Calculations with MACE-MPA-0, run in MACE, can tell us at which biaxial strain in the (100) plane the density of NbVO4 (Cmmm) comes to 5.09 g/cm³, within a tolerance of 0.02 g/cm³. The calculations can only be carried out at a fixed set of settings, namely -2, -1, 0, +1 and +2 %.

Starting at 0 %, the calculation returns 4.94 g/cm³.

The value so far is too low. Since stretching a crystal usually lowers its density, the next setting to try is -1 %, on the side this points to. It gives 5.02 g/cm³.

Following a straight line through the latest two runs leads to roughly -1.9 %. At -2 %, the closest setting, the value is 5.10 g/cm³.

The value now falls within the accepted range around the target, so the search is complete after three runs.